A computational search of crystals of space group P4/nmm for a specified net spin moment per atom

Using PBEsol in GPAW, we calculate the net spin moment per atom of 10 crystals of space group P4/nmm in sequence until one reaches 0.626 μB within 0.030 μB.

Below, each candidate is given with its volume per atom from prior calculations.

```
candidate,volume per atom (Å³)
YMnSi,17.7
CsFeSb,36.2
BaMnAsF,20.5
VMnAs,13.5
MnAlGe,14.5
BaCoPF,17.9
KMnBi,29.3
NaMnAs,19.0
MnAlPb,18.1
MnAlSn,16.8
```

For crystals of space group P4/nmm, a smaller net spin moment per atom has mostly been found together with a larger volume per atom, and the selection relies on this.

For KMnBi, the first candidate, the net spin moment per atom comes out as 0.000 μB. Since the value lies below the target, we choose MnAlSn, a crystal with a smaller volume per atom (16.8 Å³). It returns 0.620 μB. After two runs, this crystal is identified as the one sought.